Target formation energy: a search over crystals of space group C222 that contain molybdenum

We searched 10 crystals of space group C222 that contain molybdenum for a formation energy of -0.17 eV/atom within 0.01 eV/atom, calculating one candidate at a time with r2SCAN in VASP 6.6.1.

Below are the mean nearest-neighbour distances of the candidates, as found in earlier calculations.

```
candidate,mean nearest-neighbour distance (Å)
Ta2MoSi6,2.55
HfMo2Si6,2.55
W2MoSi6,2.56
Nb2MoSi6,2.55
Ti2Al6Mo,2.65
WMo2Si6,2.56
NbAl6Mo2,2.65
W2MoSn6,2.90
Ti2VMoSi8,2.49
Hf2NbMoO8,2.01
```

For crystals of space group C222 that contain molybdenum, earlier results mostly pair a larger mean nearest-neighbour distance with a higher formation energy, and this guides the search.

1. For HfMo2Si6, the first candidate, the result is -0.41 eV/atom.
2. Too low. Next is Ti2Al6Mo, with the larger mean nearest-neighbour distance of 2.65 Å, giving -0.17 eV/atom.

That matches -0.17 eV/atom within tolerance, and this crystal is the one looked for, found after two runs.